### Finding the strain along [110] under uniaxial stress that gives WO3 (P4/ncc) a target volume per atom

We search for the strain along [110] under uniaxial stress that sets the volume per atom of WO3 (P4/ncc) to 13.204 Å³ within 0.050 Å³. Each run uses AM05 in SIESTA 5.4.2. Calculations are available only at -3, -1.5, 0, +1.5 and +3 %.

We begin with 0 %, which gives 13.604 Å³. The result to date is too high. The next step follows from the fact that stretching a crystal usually gives it more volume. Setting -1.5 % gives 13.334 Å³. We are moving in the right direction. The step was too small, so we try -3 %. The result is 13.094 Å³. The search ends without a setting inside the tolerance. The target, 13.204 Å³, falls between the results of the neighbours -3 % and -1.5 %. Of these, -3 % is closer, at 13.094 Å³. A linear estimate places the target at about -2.3 %.